Calculations with r2SCAN in VASP were used to find the share of As replaced by Sb at which Al2AsP (Pm) attains a lattice parameter b of 4.06 Å, within 0.01 Å. Runs are restricted to the settings 0, 33.3, 66.7 and 100 %.

A first run was made at 33.3 % and gave 4.00 Å. As the value was too low and the direction of change was not yet known, a second run was made at 0 %. It gave 3.94 Å. A linear estimate from the last two runs places the target near 67 %. The run was made at 66.7 %, the closest setting available, and gave 4.06 Å. The target of 4.06 Å was thus met within the tolerance, and no further runs were made.